**Finding the pressure that gives W2MoSi6 (C222) a wanted lattice parameter a**

At which pressure does W2MoSi6 (C222) have a lattice parameter a of 4.5781 Å, within 0.0050 Å? To find out, we run PBEsol calculations in VASP 6.6.1 at several settings. Calculations are available only at 0, 4, 8, 12 and 16 GPa, so the answer has to be chosen from among these settings.

The search opens with a run at 4 GPa, which gives 4.5496 Å. As the value we have is too low, we use the fact that pressure usually shortens the lattice parameters to decide where to go next. This points to 0 GPa, for which the calculation gives 4.5761 Å. With this result inside the tolerance, the search is finished.